Tuning the elastic constant C11 of PbF2 (fluorite) by pressure

This section finds the pressure at which the elastic constant C11 of PbF2 (fluorite) comes to 155 GPa, within 3 GPa, using calculations with PBEsol in VASP. Calculations are available only at 5, 10, 15 and 20 GPa.

The search begins at 5 GPa, which gives 134 GPa.

At the first setting, which lies at the edge of the range, the value was too low. The search continues on the only side left, with 10 GPa, and the result is 154 GPa.

This meets the target of 155 GPa within the tolerance, which ends the search.